**A search for a wanted mean nearest-neighbour distance among crystals of space group C2/c**

Which of 12 crystals of space group C2/c has a mean nearest-neighbour distance of 3.505 Å, within 0.030 Å? Calculations in VASP with PBEsol answer this, one candidate after another. We know the mean atomic mass of each candidate in advance. The table shows these values.

| candidate | mean atomic mass (u) |
|---|---|
| Sc3GaN4 | 32.6 |
| Cs3Bi2 | 163.3 |
| RbSbO2 | 59.8 |
| MgTiO3 | 24.0 |
| SnSeO4 | 43.6 |
| CdSe2O5 | 43.8 |
| Pd3Ir | 127.9 |
| NaSi | 25.5 |
| Sc2AlN3 | 26.5 |
| GdNbO4 | 52.4 |
| BeCd2 | 77.9 |
| Li2PbO3 | 44.8 |

For crystals of space group C2/c, earlier results link mean atomic mass and mean nearest-neighbour distance. When the mean atomic mass is higher, the mean nearest-neighbour distance is mostly larger as well. This guides the search. MgTiO3 is the first candidate. It gives a mean nearest-neighbour distance of 1.853 Å. The value is too low. We therefore choose a crystal with a higher mean atomic mass. That crystal is Cs3Bi2, with 163.3 u. It gives 3.501 Å. This crystal meets the target within the tolerance. No further candidates are needed.